This section looks for the biaxial strain in the (001) plane that gives MgZnCd2O4 (Amm2) a volume per atom of 13.82 Å³, within 0.02 Å³. All runs use PBEsol in VASP. Calculations are available only at -3.6, -2.4, -1.2 and 0 %.

The search starts at 0 %. The result is 13.91 Å³. A result that is too high calls for a change of setting. The change is chosen because stretching a crystal usually gives it more volume. -2.4 % is taken next. It yields 13.72 Å³. By a straight line through the last two results, the target lies at about -1.1 %. Of the available settings, -1.2 % is nearest. It yields 13.82 Å³. This is within the tolerance. The search ends here.